# CrMoCN (P3m1): adjusting biaxial strain in the (0001) plane to reach a given Fermi velocity

Target: a Fermi velocity of 4.425 ×10⁵ m/s for CrMoCN (P3m1), to within 0.030 ×10⁵ m/s, by varying the biaxial strain in the (0001) plane. Calculations were done with WC in ABINIT 10.8.3. All structures were relaxed with PBEsol before these calculations. Only -2, -1, 0, +1 and +2 % can be used as settings for the runs.

A first calculation at 0 % yields 4.192 ×10⁵ m/s. This falls short of the target. To find the direction, a second run at −2 % was needed, and it gives 4.432 ×10⁵ m/s.

That is within the tolerance of the target, so the search stops here. For exactly 4.425 ×10⁵ m/s, interpolation between the runs suggests about −1.94 %.